Selecting from crystals that contain bismuth by maximum zone-centre phonon frequency without LO shift

Calculations with HSE06 in the unnamed code, done for one candidate at a time, are used to find which of 10 crystals that contain bismuth has a maximum zone-centre phonon frequency without LO shift of 274.43 cm⁻¹, within 20.00 cm⁻¹.

The table below lists the mean nearest-neighbour distance of each candidate, taken from earlier calculations.

| candidate | structure | mean nearest-neighbour distance (Å) |
|---|---|---|
| InBi2BrO4 | P4/mmm | 2.3813 |
| Tl4Bi3Sb | I4/mmm | 3.3160 |
| Lu2BiAs | P4/nmm | 2.7908 |
| SrBi2O6 | P-31m | 2.1482 |
| Ba2TaBiO6 | Fm-3m | 2.2282 |
| Ca2ScBiO6 | R-3 | 2.1248 |
| ZnBiAsSe | R3m | 2.5637 |
| Sr2ScBiO6 | R-3 | 2.1652 |
| CuBiO2 | R-3m | 1.9603 |
| CuBiS2 | I-42d | 2.4480 |

Since earlier results for crystals that contain bismuth show a lower maximum zone-centre phonon frequency without LO shift mostly where the mean nearest-neighbour distance is larger, the candidates are chosen with this in mind.

1. The first candidate is Ca2ScBiO6, with a maximum zone-centre phonon frequency without LO shift of 713.96 cm⁻¹.
2. Since the result is too high, the next candidate has a larger mean nearest-neighbour distance. Lu2BiAs, with 2.7908 Å, gives 220.21 cm⁻¹.
3. From a linear estimate through the last two results, the target lies near a mean nearest-neighbour distance of 2.7177 Å. The closest remaining candidate is ZnBiAsSe, at 2.5637 Å, which gives 230.56 cm⁻¹.
4. With the value below the target, CuBiS2 is tried next for its smaller mean nearest-neighbour distance of 2.4480 Å. The result is 280.33 cm⁻¹.

That is close enough to 274.43 cm⁻¹, so the search stops after four runs.